# Dependence of the Young's modulus of TiB2 (P6/mmm) on share of Ti replaced by Sc

This section determines the share of Ti replaced by Sc at which the Young's modulus of TiB2 (P6/mmm) reaches 528.2 GPa, within 10.0 GPa, using PBEsol calculations in VASP. Runs can be carried out at 0, 33.3, 66.7 and 100 %, and at no other setting.

The search begins at 33.3 %, where the result is 560.2 GPa. As the value exceeds the target and the direction of change is not yet known, a further run at 66.7 % is made. It yields 503.2 GPa. The search concludes without success. The target of 528.2 GPa lies between the values for the adjacent settings 33.3 % and 66.7 %, and both miss it by more than the tolerance. The closer value, 503.2 GPa, belongs to 66.7 %. A linear estimate puts the required setting at about 52 %.